This part asks at which share of Zn replaced by Cd the band gap of MgZn5O6 (P31m) comes to 2.950 eV, with a tolerance of 0.070 eV. To answer this, calculations were run with HSE06@PBE in GPAW. A separate method, PBEsol, was used to relax the crystal structures before these calculations were made. It should be kept in mind that runs are possible only at 0, 20, 60, 80 and 100 %.

The search starts at 80 %, where the result is 1.753 eV. Because the result is too low and the direction is not yet known, a second run is made at 100 %. This gives 1.500 eV.

Because the last step was in the wrong direction, 20 %, on the opposite side, is tried next. It gives 2.511 eV. The last step went the right way but not far enough, so the next run goes further, to 0 %. This gives 2.979 eV. The result is within the tolerance, so the search is complete after four runs.